Finding the biaxial strain in the (111) plane that gives ZnS (zinc blende) a chosen volume per atom

The task is to find the biaxial strain in the (111) plane at which ZnS (zinc blende) has a volume per atom of 19.59 Å³, within 0.02 Å³, using Stillinger-Weber in LAMMPS 22 Jul 2025. The choice is limited to -1, -0.5, 0, +0.5 and +1 %, since runs are possible only there.

At 0 %, the first run gives 19.75 Å³. So far the result is too high, and stretching a crystal usually gives it more volume. The search therefore continues with −0.5 %, giving 19.67 Å³. A straight line through the last two runs reaches the target at about −1.00 %. The nearest available setting, −1 %, gives 19.59 Å³. The result is within the tolerance, and no further run is needed.